At what strain along [010] under uniaxial stress does the density of ZrTiSe4 (P2/m) reach 5.349 g/cm³, to within 0.005 g/cm³? We answer this with calculations using r2SCAN+D3(BJ) in the unnamed code. The choice is restricted to -3, -2, -1 and 0 %, since these are the only settings at which a run can be made.

The search opens with a run at 0 %, which gives 5.317 g/cm³. So far the value is too low. Physics gives a clear hint here: stretching a crystal usually lowers its density. Following that hint, we move to −2 % and obtain 5.382 g/cm³. Drawing a straight line through the last two results, we expect the target at roughly −1.0 %. We run at −1 %, the closest available setting, and obtain 5.349 g/cm³. This meets the tolerance, and no further runs are needed.

To keep track of the procedure, the table below shows every run in turn, from the first to the last.

```json
[
  {"strain (%)": 0, "density (g/cm³)": 5.317},
  {"strain (%)": -2, "density (g/cm³)": 5.382},
  {"strain (%)": -1, "density (g/cm³)": 5.349}
]
```